## Finding the biaxial strain in the (10-10) plane that gives MgZnO2 (P-6m2) the wanted volume per atom

For MgZnO2 (P-6m2), we want the biaxial strain in the (10-10) plane at which its volume per atom equals 10.901 Å³ within 0.009 Å³. Runs with rigid-ion Morse in LAMMPS settle this. Only the settings -2.25, -1.5, -0.75 and 0 % were available for the calculations.

We start at -0.75 %, which gives 10.958 Å³. The value so far is too high. Since stretching a crystal usually gives it more volume, the next setting should lie on the side that corrects this, so we try -1.5 %, which gives 10.898 Å³. The result is within the tolerance, so the search is complete after two runs in total.